### Screening of films that contain ruthenium for surface energy

The search seeks, among 9 films that contain ruthenium, one with a surface energy of 2.996 J/m² to within 0.060 J/m², calculating each candidate in turn with LDA in Quantum ESPRESSO.

From earlier calculations, the candidates have the following mean nearest-neighbour distances.

| candidate | crystal structure | film | mean nearest-neighbour distance (Å) |
|---|---|---|---|
| Al2CoRu(001) | P2_1 | 9.3 Å | 2.40 |
| Al2Ru(311) | antifluorite | 12.2 Å | 2.43 |
| CoIrRu(11-20) | P3m1 | 6.6 Å | 2.44 |
| TaRuO4(100) | Cmmm | 9.6 Å | 1.93 |
| Ru3Mo(0001) | P6_3/mmc | 8.6 Å | 2.53 |
| RuP4(001) | P-1 | 11.6 Å | 2.20 |
| Co4Ru3(100) | C2/m | 4.1 Å | 2.35 |
| TiRu(110) | CsCl type | 10.7 Å | 2.56 |
| AlRu(110) | CsCl type | 12.5 Å | 2.55 |

Candidates are selected according to a trend among films that contain ruthenium: earlier results show that a larger mean nearest-neighbour distance mostly goes with a higher surface energy.

The first calculation, of TaRuO4(100), yields 1.682 J/m².

Since the value is too low, Al2CoRu(001) follows, with its larger mean nearest-neighbour distance of 2.40 Å. The result is 2.643 J/m².

Too low, so the search turns to a larger mean nearest-neighbour distance, choosing Ru3Mo(0001) (2.53 Å), which gives 2.933 J/m².

The last two results, joined by a straight line, point to a mean nearest-neighbour distance near 2.56 Å. Among those left, TiRu(110) at 2.56 Å is closest, and it gives 3.013 J/m².

It is thus the crystal sought, found after four runs.